Matching a required density within a set of crystals that contain silicon

This entry documents a search among 17 crystals that contain silicon for a density of 4.04 g/cm³ (tolerance 0.30 g/cm³), evaluating candidates individually with r2SCAN in the unnamed plane-wave code.

For every candidate, the mean atomic mass is available in advance, as shown here.

```
candidate,structure,mean atomic mass (u)
LuCu2Si2,I4/mmm,72
NiPtIr2Si4,Pm,94
Ti2Mo2SiGe,P4mm,65
CoIr3Si4,Pm,93
ZrCo2Si2,I4/mmm,53
HfWSi,Ima2,130
NbVSiC,R3m,46
VPtRu3Si5,P4mm,69
Zr3WSi2,Fmm2,86
TiTaSi2,Pm,71
BaSi2,P4_332,64
MgSiN2,P3m1,20
Si3Ge2Sn2C3,R3m,50
CaCdSi2O6,C2/c,30
SiO2,P3_121,20
ZrSi,Pnma,60
Ni6Pt2Si7Ge,Pm,63
```

The search draws on a tendency seen in earlier results for crystals that contain silicon, where those with a higher mean atomic mass mostly also have a higher density.

TiTaSi2 is taken first. Its density comes out as 7.83 g/cm³. To bring the result down, a crystal with a lower mean atomic mass is chosen, namely CaCdSi2O6 at 30 u, and it yields 4.15 g/cm³. This value lies within the tolerance, which identifies the crystal sought. The search stops after two runs.